Tuning the mean nearest-neighbour distance of CdHgTeS (R3m) through the pressure

I ask at which pressure the mean nearest-neighbour distance of CdHgTeS (R3m) reaches 2.550 Å, within 0.001 Å, and answer this with PBEsol+D3 calculations in SIESTA. Calculations were feasible at 0, 0.5, 1 and 1.5 GPa and at no other setting.

I start at 0 GPa and obtain 2.557 Å. At this point my result was too high. It is known that pressure usually brings the atoms closer together, so the next setting I chose was 0.5 GPa, and it yielded 2.551 Å. The result agrees with 2.550 Å within the tolerance, which concluded the search. In total I made two runs.